Using GPAW 26.7.0 with GLLB-SC, we search for the pressure at which the minimum direct gap of Zr2Pb4Sb2O13 (Imm2) equals 4.02 eV, allowing 0.01 eV. We used structures previously relaxed at the r2SCAN level. Runs can be performed at 0, 3, 6 and 9 GPa, but not at any intermediate setting.

The first calculation, at 6 GPa, yields 3.93 eV.

Too low so far. To see which way to move, we add a run at 0 GPa, giving 4.02 eV.

This lies within the tolerance, which completes the search.